**Searching crystals that contain molybdenum for a chosen density**

Among 13 crystals that contain molybdenum, we look for one with a density of 8.671 g/cm³, to within 0.400 g/cm³. Each candidate is calculated in turn with PBE, using CP2K 2026.2.

Each candidate's mean atomic mass is known in advance. Here they are.

| candidate | structure | mean atomic mass (u) |
|---|---|---|
| NbMoO4 | P-42_1m | 42.1 |
| NbWMo | P3m1 | 124.2 |
| TiAlMo2 | Heusler | 66.7 |
| MoPbO3 | cubic perovskite | 70.2 |
| W3Mo2 | C2/m | 148.7 |
| BaMoO3 | cubic perovskite | 56.3 |
| ZrMoC2 | R-3m | 52.8 |
| TiNi2MoSi2 | Pmc2_1 | 52.9 |
| MoP | rock salt | 63.5 |
| ZrTi2MoC4 | P2/m | 41.4 |
| AgIrWMo | Pmm2 | 145.0 |
| MoS3 | ReO3 type | 48.0 |
| ZrTi2MoN4 | R3m | 42.4 |

In earlier results for crystals that contain molybdenum, the mean atomic mass and the density mostly rise together: a higher mean atomic mass tends to come with a higher density. This informs which candidate we take.

We start with ZrTi2MoC4, which gives 6.340 g/cm³.

That is too low, so we turn to a crystal with a higher mean atomic mass: TiAlMo2, whose mean atomic mass is 66.7 u. It gives 7.077 g/cm³.

Treating the last two results as lying on a straight line, we expect the target near a mean atomic mass of 121.4 u. We take NbWMo, whose mean atomic mass of 124.2 u is closest, and get 12.494 g/cm³.

The result exceeds the target. Next comes MoPbO3, with a lower mean atomic mass of 70.2 u, and it gives 8.864 g/cm³.

The search is complete after four runs, since this crystal meets the requirement.